**Matching a required maximum zone-centre phonon frequency without LO shift among crystals that contain zinc**

One at a time, candidates from 13 crystals that contain zinc are calculated with PBE in VASP until one shows a maximum zone-centre phonon frequency without LO shift of 206.24 cm⁻¹, within 20.00 cm⁻¹.

Previous calculations provide the bulk modulus for all candidates.

| candidate | bulk modulus (GPa) |
|---|---|
| MgZnSe2 (Cmmm) | 46.16 |
| MgZn4O5 (R-3m) | 162.82 |
| Zn3Cd2Te3Se2 (R3m) | 43.19 |
| Zn3Cd2SeS4 (R3m) | 59.02 |
| Zn5TeS4 (I-4m2) | 64.31 |
| Zn4HgTe5 (Imm2) | 41.80 |
| CdZnS2 (Pmc2_1) | 60.76 |
| Mg2ZnCdO4 (Pm) | 110.37 |
| Zn2Cd2HgS5 (R3m) | 57.25 |
| ZnPt3 (Cu3Au type) | 212.97 |
| HgZnTe2 (R3m) | 37.83 |
| ZnHgTeS (P-4m2) | 46.47 |
| Zn2TeSe (P-4m2) | 49.38 |

Earlier results for crystals that contain zinc show that those with a higher bulk modulus mostly have a higher maximum zone-centre phonon frequency without LO shift. This relation guides the choice among the candidates.

For Zn5TeS4, the first candidate, the calculated maximum zone-centre phonon frequency without LO shift is 307.74 cm⁻¹. The result is too high. The next candidate therefore has a lower bulk modulus: HgZnTe2, at 37.83 GPa, which gives 161.72 cm⁻¹. A straight line through the last two results suggests a bulk modulus near 45.90 GPa. MgZnSe2, at 46.16 GPa, is the nearest remaining candidate and yields 296.90 cm⁻¹. Since the value is too high, Zn4HgTe5 is chosen next for its lower bulk modulus of 41.80 GPa. It yields 176.56 cm⁻¹. The value falls short of the target, so the search moves to a higher bulk modulus, taking Zn3Cd2Te3Se2 (43.19 GPa). Its result is 216.59 cm⁻¹. This crystal meets the target, and the search ends after five runs.